The question was at which pressure the density of ZnPbSe2 (R3m) comes to 6.51 g/cm³, within 0.04 g/cm³. I answered it by calculations with PBEsol in GPAW. Please keep in mind that the runs are restricted to 0, 1.5, 3 and 4.5 GPa.

The starting point was 1.5 GPa, where the result was 6.38 g/cm³.

With the result too low, I relied on the fact that pressure raises the density. That points towards 3 GPa, which gave 6.58 g/cm³. The target of 6.51 g/cm³ falls between the results for the neighbouring settings 1.5 GPa and 3 GPa. Since neither result is within the tolerance, no setting qualifies. The best available is 3 GPa, with 6.58 g/cm³, and a linear estimate between the two results gives about 2.5 GPa.